# Matching a chosen electronic permittivity within a set of crystals that contain bromine

The question here is which of 13 crystals that contain bromine has an electronic permittivity of 3.56, within 0.10. We calculate the electronic permittivity one candidate at a time, with PBE+D3(BJ) in VASP.

Here is the band gap for each candidate, as found in earlier calculations.

<table>
<tr><th>candidate</th><th>band gap (eV)</th></tr>
<tr><td>TiPbBr6 (R3)</td><td>1.4</td></tr>
<tr><td>LiBr (rock salt)</td><td>5.2</td></tr>
<tr><td>Sn2I3Br (P3m1)</td><td>1.7</td></tr>
<tr><td>LiAlBr4 (Cmmm)</td><td>2.4</td></tr>
<tr><td>HfBrN (Pmmn)</td><td>2.1</td></tr>
<tr><td>Ca2I3Br (P3m1)</td><td>3.6</td></tr>
<tr><td>ZnGeBr6 (R3)</td><td>1.3</td></tr>
<tr><td>CaBr2 (rutile)</td><td>4.4</td></tr>
<tr><td>Zr2BrN2Cl (Pmm2)</td><td>1.8</td></tr>
<tr><td>Be2I3Br (Cm)</td><td>4.1</td></tr>
<tr><td>CsBr (CsCl type)</td><td>4.5</td></tr>
<tr><td>ScAgBr4 (P2/m)</td><td>1.3</td></tr>
<tr><td>SbBrO (P4/nmm)</td><td>1.5</td></tr>
</table>

The search draws on a trend seen in earlier results for crystals that contain bromine: a larger band gap mostly comes with a lower electronic permittivity.

Our first calculation is for LiAlBr4, with a result of 3.89. The result is above the target. Next is Ca2I3Br, whose band gap is larger at 3.6 eV, and it comes out at 3.73. A linear estimate from the last two results points to a band gap of roughly 4.9 eV. We take LiBr, at 5.2 eV the nearest one left, and obtain 3.52. The result lies within the tolerance, which makes this crystal the answer.